The density of ZnCd3Se3S (Cm) should come to 5.38 g/cm³, within 0.01 g/cm³. I search over the biaxial strain in the (001) plane, with PET-OMAD-S in UPET 0.3.1. I can only run the calculation at 0, +1, +2 and +3 %.

I start at +2 %. It gives 5.33 g/cm³. So far the result is too low. I know that stretching a crystal usually lowers its density. That points to +1 %, and there I got 5.37 g/cm³. This is close enough to 5.38 g/cm³. The search ends after two runs.